Finding the biaxial strain in the (010) plane at which Sr4IrRuO8 (C2/m) reaches a target volume per atom

Calculations with PBEsol in VASP are used to locate the biaxial strain in the (010) plane at which Sr4IrRuO8 (C2/m) has a volume per atom of 13.26 Å³, within 0.02 Å³. Calculations are available only at -3, -2, -1 and 0 %.

The search starts at 0 %, where the result is 13.55 Å³. It is known that stretching a crystal usually gives it more volume. Given a result that is too high, the search continued with -1 %, which gave 13.40 Å³. A straight line through the last two runs reaches the target at about -1.9 %. The nearest available setting is -2 %, which gives 13.25 Å³. The result is close enough to 13.26 Å³ to lie within the tolerance, so the search stops here.

All runs described in this section are collected in the following table, in the order in which they were performed.

| strain (%) | volume per atom (Å³) |
|---|---|
| 0 | 13.55 |
| -1 | 13.40 |
| -2 | 13.25 |